The task was to determine at which biaxial strain in its plane WMoS4 (single layer) has a maximum zone-centre phonon frequency without LO shift of 456.61 cm⁻¹ to within 0.60 cm⁻¹. I answered it with PBEsol runs in VASP 6.6.1. Only the settings 0, +0.75, +1.5 and +2.25 % are open to me for calculations.

Starting point: +1.5 %, result 452.73 cm⁻¹.

The value is below the target. To find the direction, I tried +0.75 %, which gave 456.44 cm⁻¹.

The result lies within the tolerance of the target, so no further runs are needed.